## Matching a wanted longitudinal speed of sound within a set of crystals that contain magnesium

Among 9 crystals that contain magnesium, a crystal with a longitudinal speed of sound of 5.029 km/s, within 0.200 km/s, is sought. The candidates are calculated individually with PET-MAD-S 1.6 in UPET. Values of the volume per atom, known from earlier calculations, are listed for all candidates below.

| candidate | structure | volume per atom (Å³) |
|---|---|---|
| MgAg2GeSe4 | I-4 | 25.8 |
| Li4Mg8GaAg3 | Pm-3m | 18.0 |
| MgAuSb | half-Heusler | 22.7 |
| Mg4As2O9 | P-3c1 | 9.8 |
| MgHf3N4 | Pm-3m | 11.3 |
| MgCdHgTe3 | P3m1 | 34.8 |
| Mg4SiGe3N8 | P1 | 11.5 |
| MgZnSe2 | R-3m | 19.7 |
| Mg4Te2SeS | Cm | 28.8 |

Previous calculations on crystals that contain magnesium show that a lower longitudinal speed of sound is mostly found together with a larger volume per atom. The next candidate is chosen with this in mind.

For the first candidate, MgAuSb, the longitudinal speed of sound comes out as 3.611 km/s. Since the value falls short of the target, the next candidate has a smaller volume per atom. This is MgZnSe2 (19.7 Å³), which yields 4.666 km/s. On a linear estimate from the last two results, a volume per atom of roughly 18.7 Å³ is required. The nearest remaining candidate is Li4Mg8GaAg3, at 18.0 Å³, which yields 4.993 km/s. This is the crystal that was sought, and the search ends here.